Which of 8 crystals of space group I4/mmm reaches a maximum zone-centre phonon frequency without LO shift of 158.8 cm⁻¹, within 20.0 cm⁻¹? Each candidate is calculated in turn with SevenNet-l3i5 in SevenNet 0.13.0. The mean atomic mass of each candidate is already known and is listed below.

| candidate | mean atomic mass (u) |
|---|---|
| Co2NiAg | 71.1 |
| Y2ScAlN4 | 38.2 |
| Mg2Bi | 85.9 |
| Sr2SiO4 | 38.2 |
| Ca2In2O5 | 43.3 |
| CeGa2Ir2 | 132.8 |
| TaIn2Ni | 117.3 |
| Al5In2 | 52.1 |

Earlier results for crystals of space group I4/mmm show that those with a higher mean atomic mass mostly have a lower maximum zone-centre phonon frequency without LO shift. The choice of candidate follows this rule. The search starts with Mg2Bi, which gives 220.5 cm⁻¹. Since the result lies above the target, the next candidate should have a higher mean atomic mass. The choice is TaIn2Ni (117.3 u), giving 172.1 cm⁻¹. This is the crystal in question, and no further candidates need be examined.